Calculations at the LDA level in SIESTA were used to locate the strain along [100] under uniaxial stress at which HfTiSe4 (Cmmm) attains a density of 6.33 g/cm³, to within 0.01 g/cm³. Runs can be carried out only at 0, +1.5, +3 and +4.5 %, with no intermediate settings.

Starting at 0 %, we obtain 6.45 g/cm³. It is known that stretching a crystal usually lowers its density. As the value reached so far is too high, the search moves to the side this points to, where +3 % gives 6.33 g/cm³. With this result inside the tolerance, the search stops, having taken two runs in total.